The task is to find the biaxial strain in the (010) plane at which AlGaIn2N4 (Pm) has a band gap of 0.383 eV, within 0.020 eV. Calculations with PBE, run in VASP 6.6.1, provide the answer. The available runs cover 0, +1, +2 and +3 % and nothing in between.

At 0 %, the first calculation yields 0.805 eV. The search began at one boundary of the settings, where the value proved too high. Moving to the only side left, it tries +2 % and finds 0.534 eV.

The last two results, joined by a straight line, suggest about +3.1 %. At +3 %, the nearest setting on offer, the value is 0.391 eV. The value meets the target of 0.383 eV within the tolerance. The search is complete after three runs.

The following table collects each run described so far, from first to last.

```json
[
  {"strain (%)": 0, "band gap (eV)": 0.805},
  {"strain (%)": 2, "band gap (eV)": 0.534},
  {"strain (%)": 3, "band gap (eV)": 0.391}
]
```